At which number of layers does the band gap of MoSe2 (P6_3/mmc) reach 1.61 eV, within 0.04 eV? We answer this with calculations using HSEsol in VASP. All structures had first been relaxed with PBE+D3(BJ). The properties were then calculated with another method. Only the following settings can be used in a run: 1, 2, 3 and 4 layers.

The first setting tried is 4 layers, which gives 1.33 eV. The result of the first run, made at the edge of the range of settings, was below the target. This leaves settings on one side only. Of these, 3 layers is run next, with the result 1.41 eV.

The direction was right, but the step was too small. A run at 2 layers, further in the same direction, gives 1.61 eV. This lies within the tolerance around the target, and the search is complete after three runs.

The following table summarizes every run above, listed in the sequence in which it was done.

```
layers,band gap (eV)
4,1.33
3,1.41
2,1.61
```